This search looks for the biaxial strain in the (10-10) plane at which Al2GaN3 (P-3m1) has a minimum direct gap of 3.714 eV, within 0.030 eV. Each run uses LDA in CP2K 2026.2. Runs are available only at 0, +1.2, +2.4 and +3.6 %.

The search starts at 0 %. The result is 3.930 eV.

The starting setting was the most extreme one available. Its value exceeded the target. Settings on the far side do not exist, so the search moved the other way. With +1.2 %, the value is 3.704 eV.

The search finished after two runs. The last result is within the tolerance.